### A crystal with a chosen band gap among crystals that contain gallium

Using rev-vdW-DF2 in VASP 6.6.1, the band gap was calculated for one candidate at a time, to find which of 12 crystals that contain gallium reaches 0.83 eV, within 0.04 eV. Structures were relaxed with PBE+D3(BJ) first, and the properties were then calculated on those fixed structures with a different method. The mean atomic mass of every candidate is already known and is listed below.

| candidate | structure | mean atomic mass (u) |
|---|---|---|
| TaGaAs2Br2 | Pm | 93.39 |
| GaInS2 | R3m | 62.17 |
| Ga2In2TeSe3 | R3m | 91.70 |
| GaTlTeSe | R3m | 120.17 |
| GaS | P6_3/mmc | 50.89 |
| Ba2GaAuBr8 | P4mm | 98.38 |
| GaIn3Se4 | P3m1 | 91.26 |
| Ga2TeSe2 | R3m | 85.00 |
| Ga4TeSeS2 | P3m1 | 68.70 |
| AlGa2In9Se12 | P31m | 89.48 |
| Ba2GaAuCl8 | P4mm | 68.75 |
| Ga3InS4 | P3m1 | 56.53 |

Earlier data on crystals that contain gallium point the way here. Those with a higher mean atomic mass mostly show a smaller band gap.

The search begins with Ga4TeSeS2, which gives 0.15 eV. That is too low, so a crystal with a lower mean atomic mass comes next: GaS, with a mean atomic mass of 50.89 u. It gives 1.48 eV. The last two results, joined by a straight line, suggest a mean atomic mass of about 59.59 u. The nearest candidate still available is GaInS2 at 62.17 u. It gives 0.85 eV. This crystal meets the target of 0.83 eV and is the one we wanted. The search took three runs.